Our question is which of 10 crystals that contain carbon has a refractive index at 589 nm with excitons of 1.595, allowing a tolerance of 0.050. We calculate the refractive index at 589 nm with excitons with G0W0+BSE in VASP, one candidate after another. The structures used here were not relaxed with the same method but had been relaxed beforehand with HSE06.

For each candidate the mean atomic mass is known in advance, as the following table shows.

<table>
<tr><th>candidate</th><th>structure</th><th>mean atomic mass (u)</th></tr>
<tr><td>SiC</td><td>P3m1</td><td>20</td></tr>
<tr><td>MgZn3C4N8</td><td>R-3m</td><td>24</td></tr>
<tr><td>Na3LiC2O6</td><td>P-6m2</td><td>16</td></tr>
<tr><td>NaLiCO3</td><td>P6_3/mmc</td><td>15</td></tr>
<tr><td>MgZnC2N4</td><td>P2/m</td><td>21</td></tr>
<tr><td>SiC</td><td>P6_3mc</td><td>20</td></tr>
<tr><td>GeC</td><td>zinc blende</td><td>42</td></tr>
<tr><td>Mg3ZnC4N8</td><td>R-3m</td><td>19</td></tr>
<tr><td>Li2CO3</td><td>P6_3/mmc</td><td>12</td></tr>
<tr><td>SiC</td><td>zinc blende</td><td>20</td></tr>
</table>

To choose among the candidates, we rely on earlier results for crystals that contain carbon. In those, a higher mean atomic mass has mostly been accompanied by a higher refractive index at 589 nm with excitons.

We begin with SiC (P3m1), whose refractive index at 589 nm with excitons comes out as 2.654. To bring the value down toward the target, we pick a crystal with a lower mean atomic mass, namely Li2CO3 with 12 u. It yields 1.611. This crystal therefore meets the target of 1.595 within the tolerance, and the search stops after two runs.